Calculations with PET-MAD-S 1.6+D3(BJ), performed in UPET, are used to determine the pressure at which the mean nearest-neighbour distance of SnPbSb2 (R3m) equals 2.8124 Å to within 0.0020 Å. Within this study, a crystal can be evaluated at 0, 1, 2 and 3 GPa only.

A first calculation is made at 0 GPa and returns 2.8549 Å.

So far the value is too high. It is known that pressure usually brings the atoms closer together. The search therefore moves to 2 GPa, and the result is 2.8248 Å.

Drawing a straight line through the two most recent points, one expects the target at roughly 2.8 GPa. The run at 3 GPa, the nearest available setting, gives 2.8117 Å.

This agrees with the target of 2.8124 Å within the tolerance, and the search ends after three runs.